The target is a mean nearest-neighbour distance of 2.4102 Å for V2CoSe4 (C2/m), within 0.0007 Å, and the variable to adjust is the strain along [100] under uniaxial stress. Each run was a calculation with r2SCAN in VASP 6.6.1. The calculations were limited to the settings -1, 0, +1 and +2 %. Any answer therefore refers to one of these values rather than to a point in between.

At 0 %, the first calculation gives 2.4153 Å. It is known that stretching a crystal usually moves its atoms apart. As the result up to this point was too high, this pointed towards -1 %, which gave 2.4106 Å. This lies close enough to the target of 2.4102 Å, and the search was therefore stopped after two runs.